Find the biaxial strain in the (100) plane for which the in-plane stress of AgSbS2 (C2/c) equals 0.399 GPa, within 0.080 GPa. The calculations use r2SCAN and run in VASP 6.6.1. A calculation is possible at -2.4, -1.2, +1.2 and +2.4 %, but at no other setting.

We start at -2.4 %. The result is -0.928 GPa. The value so far is too low. We know that more stretching needs more tensile stress. So the next setting is -1.2 %, on the side this points to. It gives -0.453 GPa. By a linear estimate, the target is reached at about +1.0 %. We take +1.2 %, the nearest setting. The run gives 0.401 GPa. This value is close enough to the target of 0.399 GPa. The search stops here.

We now collect the runs in one table. They appear in the order in which they were made.

```
strain (%)  in-plane stress (GPa)
-2.4                       -0.928
-1.2                       -0.453
1.2                         0.401
```